To find the strain along [100] under uniaxial stress at which Sr2HfO4 (I4/mmm) has a band gap of 3.80 eV within 0.01 eV, runs at several settings are calculated with PBE in ABINIT. Calculations are available only at -2, -1, 0, +1 and +2 %.

The calculation at -2 %, the first in the series, gives 3.85 eV. At the first setting, which lies at the edge of the range, the value was too high. The search continues on the only side left, with 0 %, and the result is 3.75 eV. On a straight line through the last two runs, the target falls at roughly -1.0 %. The next run is therefore at -1 %, which gives 3.79 eV. This meets the target of 3.80 eV within the tolerance, which ends the search.

The following table gives every run mentioned above, listed in the order they were made.

| strain (%) | band gap (eV) |
|---|---|
| -2 | 3.85 |
| 0 | 3.75 |
| -1 | 3.79 |